**Finding the strain along [010] under uniaxial stress that gives BiSCl (Pnma) a target effective electron mass**

Using r2SCAN+rVV10 in VASP, we looked for the strain along [010] under uniaxial stress at which the effective electron mass of BiSCl (Pnma) equals 0.712 mₑ to within 0.009 mₑ. Before these calculations, all structures were relaxed with PBE+D3(BJ). Because runs can only be done at -4.5, -3, -1.5 and 0 %, the question has to be settled at one of these settings.

The first run, at 0 %, gives 0.732 mₑ. Since the extreme setting we began with gave a value that was too high, the search could only proceed in one direction. Running −1.5 % next gave 0.688 mₑ. We have to stop here without a match. The settings −1.5 % and 0 % sit next to each other, and their results bracket the target of 0.712 mₑ, but both miss it by more than the tolerance allows. The better one is 0 %, at 0.732 mₑ, and a straight line between them crosses the target near −0.7 %.